**Searching point defects in crystals that contain rubidium for a target substitution energy**

The aim was to find, among 13 point defects in crystals that contain rubidium, a crystal with a substitution energy of 8.533 eV within 0.300 eV. Calculations used PET-OMat-S in UPET, one candidate after another.

The candidates and their change in volume per atom, taken from earlier calculations, are given below.

| candidate | crystal structure | defect | change in volume (%) |
|---|---|---|---|
| Rb2MgF4 | I4/mmm | Au-doped, cell of 35 atoms | 4.98 |
| RbLaS2 | R-3m | Lu-doped, cell of 28 atoms | −2.16 |
| Rb2TeS | P3 | Br-doped, cell of 36 atoms | −1.13 |
| RbMgBO3 | P6_3/mmc | Si-doped, cell of 36 atoms | 3.50 |
| RbCdF3 | cubic perovskite | Ga-doped, cell of 35 atoms | −2.39 |
| RbKH2 | R-3m | Ba-doped, cell of 28 atoms | 1.37 |
| RbOs2O6 | Fd-3m | Bi-doped, cell of 36 atoms | 3.39 |
| RbZnF3 | cubic perovskite | Cd-doped, cell of 40 atoms | 2.98 |
| CsRb3ICl3 | Pm-3m | Te-doped, cell of 32 atoms | 0.50 |
| RbSn2AsBr2 | P-6m2 | Cl-doped, cell of 24 atoms | −0.91 |
| Rb5CuSe3 | P-62m | Te-doped, cell of 27 atoms | 1.96 |
| RbKAl2F8 | Cmmm | Si-doped, cell of 24 atoms | 1.29 |
| Rb2PbO3 | Cmc2_1 | Sn-doped, cell of 36 atoms | −1.03 |

Earlier results for point defects in crystals that contain rubidium show that those with a larger change in volume per atom mostly have a higher substitution energy. We used this to guide the choice.

1. The first candidate is Cd-doped RbZnF3. Its substitution energy is 0.492 eV.
2. The result falls short of the target. Au-doped Rb2MgF4, with its larger change in volume per atom of 4.98 %, gives 8.511 eV.

The result is within the tolerance, so the search ends with this crystal after two runs.